Search over share of Ga replaced by B for a given density of AlGaIn2Sb4 (Cm)

The question addressed here is at which share of Ga replaced by B the density of AlGaIn2Sb4 (Cm) comes to 5.423 g/cm³, allowing a deviation of 0.007 g/cm³. Calculations with PBEsol, run in VASP, are used to answer it. Runs can be carried out at 0, 33.3, 66.7 and 100 % and at no other settings.

The search begins at 33.3 %, where the result is 5.376 g/cm³. Being too low, this first value calls for a second run to find the direction. At 66.7 % the result is 5.427 g/cm³. The result falls within the tolerance around the target 5.423 g/cm³, which ended the search after two runs.